Finding the pressure that gives BaZrN2 (P4/nmm) a target volume per atom

Using PBEsol in VASP, the pressure was adjusted from run to run to bring the volume per atom of BaZrN2 (P4/nmm) to 16.185 Å³, within 0.100 Å³. The available settings are limited to 0, 4, 8, 12 and 16 GPa.

Run 1 is at 0 GPa and gives 17.806 Å³. It is known that pressure lowers the volume per atom. As the value at this point was too high, 4 GPa was chosen next and returned 17.203 Å³.

From a linear estimate the target should lie at roughly 10.8 GPa. The run is made at 12 GPa, the closest available setting, and returns 16.242 Å³. As this is close enough to the target of 16.185 Å³, no further runs were needed.